Among 8 crystals of the WC type, we searched for one with a volume per atom of 17.2 Å³ to within 0.5 Å³. Each candidate was calculated in turn with BLYP as implemented in VASP. For all candidates, the mean atomic mass is known in advance, as listed below.

| candidate | mean atomic mass (u) |
|---|---|
| CoO | 37 |
| WC | 98 |
| TiC | 30 |
| TiAl | 37 |
| PbS | 120 |
| AgRh | 105 |
| NbTe | 110 |
| TaN | 97 |

The search is guided by a trend seen in earlier results for crystals of the WC type. In these, a higher mean atomic mass is mostly accompanied by a larger volume per atom.

WC was calculated first and gave a volume per atom of 11.0 Å³.

Since the value was below the target, we chose a crystal with a higher mean atomic mass. The choice was PbS, at 120 u, which gave 29.4 Å³.

A linear estimate from the last two results places the target near a mean atomic mass of 105 u. The closest remaining candidate is AgRh (105 u), which gave 16.9 Å³.

It is therefore the crystal that was looked for. The search required three runs.